# Adjusting the biaxial strain in the (100) plane to reach a target mean nearest-neighbour distance in Mg3Zn5S8 (Pm)

At which biaxial strain in the (100) plane does the mean nearest-neighbour distance of Mg3Zn5S8 (Pm) come to 2.362 Å, within 0.002 Å? This is found out here by a series of calculations with r2SCAN, carried out in VASP. The choice of settings is limited, since a run can be set up only at -2, -1, 0, +1 and +2 %.

First, the calculation is run at 0 %, giving 2.352 Å. So far the result is too low. It is known that stretching a crystal usually moves its atoms apart. Accordingly, +2 % is tried next, and 2.368 Å is obtained. If a straight line is drawn through the last two results, the target is reached at about +1.3 %. The run is made at the nearest available setting, +1 %, and gives 2.361 Å. The target is therefore met within the tolerance, and the search ends here after three runs.